Search for a specified maximum zone-centre phonon frequency without LO shift among crystals of space group C2/m

This memo describes a search among 10 crystals of space group C2/m for one with a maximum zone-centre phonon frequency without LO shift of 229 cm⁻¹, within 20 cm⁻¹. Candidates are calculated one by one with PET-OMat-S in UPET.

For each candidate, the volume per atom is already known from previous calculations and is listed below.

| candidate | volume per atom (Å³) |
|---|---|
| Li2AlNiO4 | 8.5 |
| Ti5CN4 | 9.7 |
| Ti5SnN6 | 10.2 |
| CrNiB8 | 7.5 |
| Zr6C5N | 12.9 |
| MgCo2Sn2S2 | 17.8 |
| Al8Si3C3 | 15.8 |
| Cu3Au4PdSn4 | 18.9 |
| AlGaNi4Re2 | 12.6 |
| ScIn7N8 | 12.9 |

Within crystals of space group C2/m, earlier results show a lower maximum zone-centre phonon frequency without LO shift for most of those with a larger volume per atom. This serves as a guide in choosing among the candidates. The initial candidate is Ti5CN4, which gives 663 cm⁻¹. With the result too high, a candidate with a larger volume per atom is selected, namely MgCo2Sn2S2 at 17.8 Å³. It yields 462 cm⁻¹. To lower the result, the next crystal has a larger volume per atom: Cu3Au4PdSn4, at 18.9 Å³. Its calculation gives 183 cm⁻¹. After three runs, no untried candidate lies within the expected range of volume per atom, which runs from 17.8 Å³ to 18.9 Å³. The nearest value recorded was 183 cm⁻¹, for Cu3Au4PdSn4. The search therefore ends here without a result.